# The volume per atom of Co3NiSi8 (C2/m) as a function of strain along [100] under uniaxial stress

At which strain along [100] under uniaxial stress does the volume per atom of Co3NiSi8 (C2/m) reach 12.84 Å³, within 0.01 Å³? We answered this with calculations using PBE in VASP. The available runs are restricted to -1, 0, +1 and +2 %, and intermediate settings were not computed.

Starting at 0 %, we obtain 12.89 Å³.

It is known that stretching a crystal usually gives it more volume. As the value so far is too high, the search turned to -1 %, where the result was 12.84 Å³.

This lies within the tolerance around the target of 12.84 Å³, so the search ends after two runs.